**Search over biaxial strain in the (100) plane for a target volume per atom of TiTaAl4 (Imma)**

Runs with SevenNet-0 in SevenNet 0.13.0 were carried out on TiTaAl4 (Imma) to find the biaxial strain in the (100) plane that gives a volume per atom of 16.25 Å³, within 0.01 Å³. For this question, results can be obtained at 0, +0.8, +1.6 and +2.4 % only.

A first run was made at 0 %, giving 16.12 Å³. The value obtained so far is too low. Since stretching a crystal usually gives it more volume, the next run is made with +0.8 %, which gives 16.19 Å³.

Drawing a straight line through the last two results gives about +1.49 % for the target. At +1.6 %, the nearest setting available, 16.25 Å³ was found. As the target is reached within the tolerance, the search is stopped. Three runs were made in all.